At which pressure the lattice parameter b of LaGa2Ni (Cmmm) reaches 17.275 Å, within 0.030 Å, is determined below by a series of PET-OMAD-S calculations in UPET. The available runs are restricted to the settings 0, 3, 6 and 12 GPa.

A first calculation at 0 GPa gives 17.355 Å. It is known that pressure usually shortens the lattice parameters. With the present value too high, the appropriate next setting is 6 GPa, and it gives 17.125 Å. A straight line through the last two runs reaches the target at about 2.1 GPa. The nearest available setting is 3 GPa, which gives 17.224 Å. The results for 0 GPa and 3 GPa enclose the target of 17.275 Å, but both miss it by more than the tolerance, and no other setting lies between them. The best available result is 17.224 Å, for 3 GPa. A linear estimate puts the target at about 1.8 GPa.